### Identifying a crystal with a specified formation energy among crystals of space group Imm2 that contain phosphorus

The aim is to find which of 10 crystals of space group Imm2 that contain phosphorus has a formation energy of -0.23 eV/atom, within 0.02 eV/atom. The formation energy is calculated for one candidate at a time with PET-MAD-S 1.6+D3(BJ) in UPET 0.3.1. Earlier calculations provide the volume per atom for all candidates, as listed below.

| candidate | volume per atom (Å³) |
|---|---|
| Al4GaP5 | 20.2 |
| AlGaIn6Sb6P2 | 30.5 |
| In3SbAsP | 29.1 |
| In7P6N | 23.7 |
| Ga5As3P2 | 21.4 |
| Al2GaAs2P | 21.7 |
| Al5As3P2 | 21.6 |
| TaNbP2 | 15.6 |
| In5As3P2 | 26.9 |
| Ga3SbAsP | 23.4 |

For crystals of space group Imm2 that contain phosphorus, earlier results indicate that the formation energy is mostly higher when the volume per atom is larger. This rule guided the next choice.

The first candidate is Al4GaP5, with a formation energy of -0.68 eV/atom. The value is under the target. Next is In5As3P2, whose volume per atom is larger, at 26.9 Å³. The result is -0.36 eV/atom. A straight line through the last two results puts the target at a volume per atom of about 29.6 Å³. Of the candidates left, In3SbAsP comes nearest, with 29.1 Å³, and it gives -0.28 eV/atom. From the last two results, a linear estimate gives roughly 30.5 Å³ for the volume per atom. The candidate left that comes nearest is AlGaIn6Sb6P2 (30.5 Å³). It gives -0.22 eV/atom. The result matches the target of -0.23 eV/atom, so this is the crystal sought. The search took four runs.